Using GFN1-xTB in tblite 0.8.0, I search for the strain along [1-100] under uniaxial stress that gives Al2InAs2P (P3m1) a volume per atom of 22.993 Å³, with a tolerance of 0.020 Å³. The workflow only runs at a fixed set of settings, so I can choose among -2.25, -1.5, -0.75 and 0 % and no other values.

My first run is at -2.25 % and gives 22.814 Å³. So far the result has been too low. Stretching a crystal usually gives it more volume, which is why I chose -1.5 % for the next run. The result was 22.995 Å³. That is within the tolerance, so the search stops here.